At which pressure does the volume per atom of GeSe (rock salt) come to 21.647 Å³, within 0.060 Å³? The following runs with r2SCAN in the unnamed code settle this. The workflow can run calculations only at 0, 1, 2 and 4 GPa.

We start at 0 GPa and obtain 22.180 Å³. So far the result is too high, and pressure lowers the volume per atom. The search therefore moves to 2 GPa, on the side that corrects this, and obtains 21.525 Å³. Since the results at 0 GPa and 2 GPa bracket the target, we try 1 GPa, which lies between them, and get 21.837 Å³. At this point the search has run out of settings to try. The results for 1 GPa and 2 GPa, which sit next to each other, lie on either side of 21.647 Å³, but both fall outside the tolerance. We report 2 GPa as the closest, with 21.525 Å³, and note that linear interpolation would place the target near 1.6 GPa.

The runs from this workflow are gathered in the table below, in the order of execution.

\begin{tabular}{lr}
\hline
pressure (GPa) & volume per atom (Å³) \\
\hline
0 & 22.180 \\
2 & 21.525 \\
1 & 21.837 \\
\hline
\end{tabular}